We searched for the pressure that gave AlB3N4 (P-6m2) a band gap of 3.26 eV, within 0.03 eV. The calculations used HSE06 in VASP. We did not relax the structures here. That had been done earlier with r2SCAN+D3(BJ). The available settings were 0, 2, 4 and 6 GPa. No others could be used.

We started at 0 GPa. The result was 3.84 eV.

The first run sat at the edge of the available settings, and its value came out too high. That left one side to search. 4 GPa came next and gave 3.40 eV.

A linear estimate put the target at about 5.3 GPa. The next run used 6 GPa, the nearest setting. Result: 3.25 eV.

That met the tolerance. The search was over after three runs.